**Tuning the lattice parameter a of NbRh3 (Cu3Au type) by share of Rh replaced by Pd**

Goal: a lattice parameter a of 3.8469 Å (within 0.0005 Å) for NbRh3 (Cu3Au type), reached by changing the share of Rh replaced by Pd. Calculations were done with PBEsol in VASP. The possible settings were 0, 4.17, 8.33 and 16.67 %, and runs were restricted to these.

We started at 16.67 %, which gave 3.8547 Å.

After the first run at the end of the range gave too high a value, the only settings left were on one side of it. We ran 4.17 % next. The result was 3.8466 Å. The value was within the tolerance, so we stopped after two runs.